We search 13 crystals of four elements for a volume per atom of 16.3 Å³, within 0.7 Å³, with one MACE-MPA-0 calculation in MACE per candidate. The mean atomic mass of each candidate is already known:

| candidate | mean atomic mass (u) |
|---|---|
| AlGa3AsP3 (R3m) | 50.50 |
| Cs2Cd2I5Br (I4/mmm) | 120.50 |
| Ca2AlRuO6 (Fm-3m) | 30.42 |
| LaSc2BiO6 (I-42m) | 53.38 |
| MgCdGe2As4 (P222_1) | 72.71 |
| ZrTaPb2O6 (Fm-3m) | 78.26 |
| GaIn3As2N2 (P-4m2) | 74.01 |
| Sr4Al2PN (Amm2) | 56.18 |
| B4Sb2AsP (P-42m) | 49.08 |
| Al3InSbAs3 (Cm) | 67.79 |
| KYHf2O6 (P4/mmm) | 58.10 |
| ZnCdSn2O4 (Pm) | 59.90 |
| ZnAlGaO4 (R3m) | 32.30 |

Earlier results for crystals of four elements show that those with a higher mean atomic mass mostly have a larger volume per atom, which guides the choice.

The search begins with Ca2AlRuO6, with a volume per atom of 11.2 Å³. Too low. The next candidate has a higher mean atomic mass: B4Sb2AsP, at 49.08 u, gives 15.5 Å³. From the last two results, a straight line suggests a mean atomic mass of about 52.55 u. LaSc2BiO6, with 53.38 u, is nearest among the rest and gives 13.4 Å³. Contrary to the rule of thumb, the result moved away from the target with LaSc2BiO6. Factors other than the mean atomic mass play a role, and we go on. Since the result is too low, we turn to a higher mean atomic mass and take ZnCdSn2O4 (59.90 u). It gives 16.4 Å³. The search therefore ends here, with this crystal as the one sought.